## Selecting from films that contain tin by ionisation energy

Calculations with HSE06@PBE in GPAW, done for one candidate at a time, are used to find which of 11 films that contain tin has an ionisation energy of 8.213 eV, within 0.100 eV. Geometries come from an earlier relaxation with PBE. From earlier calculations, the band gap of every candidate is already known, as listed below.

```
candidate        crystal structure                    film  band gap (eV)
SiGe2Sn3C6(010)                 Cm                  15.3 Å          1.203
Mg2ZnSnO4(001)                   –  9 Å, Sn at the surface          3.243
BaAg2SnSe4(001)               I222                   8.6 Å          1.834
BaAg2SnS4(001)                I222                  12.5 Å          1.870
Si2Sn(100)                   I-4m2         8.3 Å, H-capped          1.438
Cs2SnI4Br2(110)               Imm2                  13.7 Å          1.487
CdSnO3(100)                   C2/m                   5.8 Å          2.288
Tl2SnCl6(111)                Fm-3m                   5.9 Å          3.914
GeSnSe2(11-20)                 R3m                   8.2 Å          1.349
SiSnSeO3(100)                    –  9 Å, Se at the surface          0.901
SnS2(110)                    Fd-3m                   5.3 Å          2.090
```

Among films that contain tin, a larger band gap has mostly gone with a higher ionisation energy in earlier results, and the search uses this as a guide.

A first calculation, for Mg2ZnSnO4(001), yields an ionisation energy of 5.771 eV. Too low. Moving to a larger band gap, the next choice is Tl2SnCl6(111) (3.914 eV), which yields 8.216 eV. The target of 8.213 eV is met within the tolerance by this crystal, and no further candidates are needed.